This brief looks for the pressure at which ZrHfO4 (P-4m2) has a change in volume per atom of −2.677 %, to within 0.300 %. The calculations use PBE and are run with VASP. For reference, the available settings are 3, 6, 9 and 12 GPa, and no others.

The search starts at 3 GPa, with a result of −1.706 %. A value above the target at the outermost setting leaves settings on one side only. The next, 9 GPa, yields −4.609 %.

From the last two runs, a linear estimate gives roughly 5.0 GPa. The next run is at 6 GPa, the nearest available setting, with a result of −3.227 %. The search ends without a match. The target of −2.677 % lies between the results for 3 GPa and 6 GPa, two neighbouring settings, but neither is within the tolerance. The closest is 6 GPa, with −3.227 %. A straight line between the two results reaches the target at about 4.9 GPa.

The following table gathers these runs in the sequence in which they were performed.

```json
[
  {"pressure (GPa)": 3, "change in volume (%)": -1.706},
  {"pressure (GPa)": 9, "change in volume (%)": -4.609},
  {"pressure (GPa)": 6, "change in volume (%)": -3.227}
]
```